Finding the shear strain between [110] and [001] that gives AlBP2 (P-4m2) a chosen band gap

I want to find the shear strain between [110] and [001] at which AlBP2 (P-4m2) has a band gap of 0.793 eV, within 0.010 eV. For this I use r2SCAN+rVV10 in VASP 6.6.1. These values rest on structures that had already been relaxed, using PBEsol rather than the present method. The runs I have available cover 0, +1.5, +3 and +4.5 % and nothing in between.

Starting at 0 %, I find 0.836 eV. My first run used a setting at one end of the range, and the value came out too high. That leaves settings on one side only, so I try +3 % next, which gives 0.766 eV. The linear estimate from the last two runs is about +1.8 %. The nearest setting I can use is +1.5 %, and there I obtain 0.816 eV. No available setting works here. The target of 0.793 eV falls between the results of the neighbours +1.5 % and +3 %, and neither is within the tolerance. The closest is +1.5 % at 0.816 eV. Interpolating linearly, I would expect the target at roughly +2.2 %.